Calculations with PBE in VASP 6.6.1 are performed on one candidate at a time to find which of 14 crystals that contain cadmium has an effective electron mass of 0.04 mₑ, within 0.01 mₑ.

The band gap of each candidate, known from earlier calculations, is listed in the following table.

```
candidate	structure	band gap (eV)
Mg3Cd3Te5S	P31m	1.268
Li2CdGeO4	C222_1	2.452
Zn3CdHg2S6	Cm	0.647
Sc2GaInCd2O8	C2/m	1.814
CdSiAs2	I-42d	0.383
Cd3PbTe4	R3m	0.877
Cd2PbSeS2	P3m1	1.205
MgZnCdHgSe4	Aem2	0.625
MgCdPCl	Pmm2	1.496
ZnCd2Se3	I-4m2	0.603
MgCd2TeSe2	P3m1	0.685
BeCd2HgTe4	Pm	0.563
Mg9Zn2CdO12	C2/m	2.758
Zn2Cd3SeS4	R3m	0.626
```

The choice of candidates was guided by earlier results for crystals that contain cadmium, according to which those with a larger band gap mostly show a larger effective electron mass.

Calculation of BeCd2HgTe4 as the first candidate yields 0.06 mₑ. To lower the result, a crystal with a smaller band gap is selected: CdSiAs2 (0.383 eV). Its calculation yields 0.04 mₑ. This crystal meets the target within the tolerance and is thus the one being looked for.